We searched 11 crystals of space group P-43m that contain arsenic for a crystal whose band gap equals 0.51 eV to within 0.05 eV, calculating one candidate at a time with PBEsol in FLEUR MaX-R8.1. These calculations were performed on structures previously relaxed with PBE.

The search was guided by the known mean atomic mass of each candidate, given in the table below.

```
candidate  mean atomic mass (u)
AlIn3As4                   83.9
In4As3P                    89.4
In4Sb3As                  112.4
Al4AsP3                    34.5
In4SbAs3                  100.7
GaAl3As4                   56.3
B4SbAs3                    48.7
B4Sb3As                    60.4
GaIn3As4                   89.2
Si3As4                     54.8
Al4As3P                    45.5
```

Among crystals of space group P-43m that contain arsenic, earlier results showed that the band gap was mostly smaller where the mean atomic mass was higher, and candidates were chosen accordingly.

The first candidate was B4SbAs3, for which the band gap came out as 0.94 eV. The result was too high, so a crystal with a higher mean atomic mass was chosen next: B4Sb3As, with a mean atomic mass of 60.4 u. It gave 0.75 eV. The straight line through the previous two results reached the target at a mean atomic mass of about 75.2 u. Among those left, AlIn3As4 was nearest, at 83.9 u, and its result was 0.00 eV. The search ended without a match. From the results obtained and the rule that guided the search, the mean atomic mass of the wanted crystal was expected to lie between 60.4 u and 83.9 u, but none of the untried candidates fell in that range. The closest result was that of B4Sb3As, at 0.75 eV.